Adjusting shear strain between [11-20] and [1-100] to reach a target minimum direct gap in BN (wurtzite)

Calculations at the HSE06 level in the unnamed code are used here to find at which shear strain between [11-20] and [1-100] the minimum direct gap of BN (wurtzite) equals 10.013 eV, within 0.001 eV. At present, the calculations can be carried out at 0, +0.75, +1.5 and +2.25 % only.

A first run at +2.25 % comes out at 9.816 eV.

Too low at the extreme setting means the remaining settings are all on one side. The next run uses +1.5 % and returns 9.941 eV.

A straight line through the last two runs reaches the target at about +1.07 %. The nearest available setting is +0.75 %, which gives 10.011 eV.

Going further in the same direction, the run at 0 % gives 10.013 eV.

This lies within the tolerance, so the search ends here.